Using MACE-MPA-0 in MACE 0.3.16, we vary the biaxial strain in the (10-10) plane for SiGe (P-6m2) until its maximum zone-centre phonon frequency without LO shift comes to 397.77 cm⁻¹, within 1.00 cm⁻¹. Only the settings -1.5, -1, -0.5 and 0 % are available for runs.

The first run, at 0 %, gives 393.72 cm⁻¹.

Starting from an extreme setting gave a value that is too low. That leaves settings on one side only, and the next run, with -1 %, gives 406.98 cm⁻¹.

From the last two runs, a linear estimate places the target at about -0.31 %. At -0.5 %, the nearest available setting, we obtain 400.31 cm⁻¹.

The target of 397.77 cm⁻¹ lies between the results for -0.5 % and 0 %, which are neighbours among the available settings. Neither is within the tolerance, so the search ends without a match. -0.5 % comes closest, at 400.31 cm⁻¹, and linear interpolation puts the target near -0.31 %.